Picking a crystal by its maximum gap near the Fermi level from point defects in crystals that contain bismuth

Our task is to find, among 8 point defects in crystals that contain bismuth, a crystal whose maximum gap near the Fermi level is 0.76 eV, within 0.04 eV. We use r2SCAN+D3(BJ) in the unnamed code and calculate one candidate after another.

From earlier calculations we already know the distance to the site's neighbours of each candidate. Here they are:

```
candidate     crystal structure                      defect  mean distance to neighbours (Å)
Bi3SbTe3Se3                  Cm  Ti-doped, cell of 30 atoms                            2.784
AgBiP2Se6                   R-3  Te-doped, cell of 40 atoms                            2.440
InBi3Se6                     Cm  Hf-doped, cell of 30 atoms                            2.704
Bi2Te2S                    R-3m   I-doped, cell of 35 atoms                            3.240
SrBi2O6                   P-31m  Se-doped, cell of 27 atoms                            2.626
BiI                        C2/m   S-doped, cell of 24 atoms                            2.601
Bi3Sb3Te5Se4                 P1   P-doped, cell of 30 atoms                            2.707
Al4Bi2O9                   Pbam   S-doped, cell of 30 atoms                            2.303
```

To choose well, we use what earlier results show for point defects in crystals that contain bismuth, namely that a larger distance to the site's neighbours mostly comes with a smaller maximum gap near the Fermi level.

We begin with Hf-doped InBi3Se6, and the result is 0.69 eV. Too low. So we look for a smaller distance to the site's neighbours and choose Se-doped SrBi2O6, at 2.626 Å. Its result is 0.78 eV. So this is the crystal we were looking for, and the search stops here after two runs.